To find the biaxial strain in the (0001) plane giving Sn3Te2Se (P-3m1) a density of 6.55 g/cm³ (tolerance 0.01 g/cm³), a series of PBEsol calculations was run in VASP 6.6.1. Settings other than -2.25, -1.5, -0.75 and 0 % cannot be run.

Run 1 at 0 % gives 6.50 g/cm³. The current result is too low. Since stretching a crystal usually lowers its density, the next run uses −1.5 %, on the side this indicates. It gives 6.59 g/cm³. The linear estimate is −0.83 %. The next run is therefore at −0.75 %, and it gives 6.54 g/cm³. This meets the target of 6.55 g/cm³ within the tolerance, and the search stops here.

All runs are summarised below in the order of execution.

\begin{tabular}{lr}
\hline
strain (\%) & density (g/cm³) \\
\hline
0 & 6.50 \\
-1.5 & 6.59 \\
-0.75 & 6.54 \\
\hline
\end{tabular}